## Selecting from crystals of two elements by density

The search covers 16 crystals of two elements and seeks a density of 5.6 g/cm³, within 0.4 g/cm³, using vdW-DF2 in VASP 6.6.1 for one candidate after another. For every candidate, the mean atomic mass is already known and appears in the table.

| candidate | mean atomic mass (u) |
|---|---|
| NbIr (P4/mmm) | 142.56 |
| ZnS (wurtzite) | 48.72 |
| BAs (zinc blende) | 42.87 |
| TiO2 (P4_2/mnm) | 26.62 |
| BN (R3m) | 12.41 |
| TaF3 (ReO3 type) | 59.49 |
| ScAl3 (Cu3Au type) | 31.48 |
| ScF3 (ReO3 type) | 25.49 |
| HfC (rock salt) | 95.25 |
| Al2O3 (R-3c) | 20.39 |
| SnS2 (CdI2 type) | 60.94 |
| SnO2 (rutile) | 50.24 |
| SiC (zinc blende) | 20.05 |
| PbS (rock salt) | 119.63 |
| BN (zinc blende) | 12.41 |
| SiC (P6_3mc) | 20.05 |

Earlier results for crystals of two elements show that those with a higher mean atomic mass mostly have a higher density. This guides the choice of candidates.

1. The first candidate is TiO2. Its density is 4.0 g/cm³.
2. The value is too low, so ZnS, with a higher mean atomic mass of 48.72 u, comes next and gives 3.7 g/cm³.
3. Contrary to the rule of thumb, the value for ZnS lies further from the target, so other factors besides the mean atomic mass play a part. Since the value lies below the target, the search picks TaF3, whose mean atomic mass of 59.49 u is higher. It gives 5.4 g/cm³.

This crystal is the one the search looks for, so the search stops here.